This search looks for the pressure at which the lattice parameter a of NaIO4 (I4_1/a) equals 5.1931 Å, to within 0.0200 Å. All runs are done with PBE in VASP. A run can be set up at 0, 3, 6 and 12 GPa, but not at any other setting.

The first setting is 12 GPa, and it gives 5.0717 Å. The current result is too low, and pressure usually shortens the lattice parameters. The search therefore continues with 3 GPa, which gives 5.2920 Å. A straight line through the last two runs reaches the target at about 7.0 GPa. The nearest available setting is 6 GPa, which gives 5.1983 Å. That meets the target within the tolerance, so the search finishes with three runs.